### A search among single layers that contain iodine for a chosen ionisation energy

Among 12 single layers that contain iodine, I wanted to find one with an ionisation energy of 5.81 eV, allowing 0.05 eV. Rather than calculating all of them, I computed the ionisation energy with PBEsol in VASP for one candidate after another. For each candidate I already have the band gap from previous calculations, which the following table lists.

| candidate | band gap (eV) |
|---|---|
| CuTe2I | 0.954 |
| Sb2PICl2 | 0.956 |
| ZnSnI4Br2 | 1.199 |
| BiSbI6 | 2.284 |
| SnI2 | 1.934 |
| ZnI2 | 1.960 |
| SnPbI4 | 2.021 |
| TaSeSI2 | 1.337 |
| PbIF | 2.291 |
| SbI3 | 2.170 |
| Bi2PICl2 | 1.211 |
| Na2ReI4Br2 | 0.841 |

To choose among the candidates, I rely on a trend seen in earlier results for single layers that contain iodine: where the band gap is larger, the ionisation energy is mostly higher as well.

For SnPbI4, the first candidate, I obtain 5.89 eV. As the value is too high, I went on to SnI2, whose band gap of 1.934 eV is smaller. The calculation gives 5.81 eV. I stop here, since this crystal meets the target of 5.81 eV.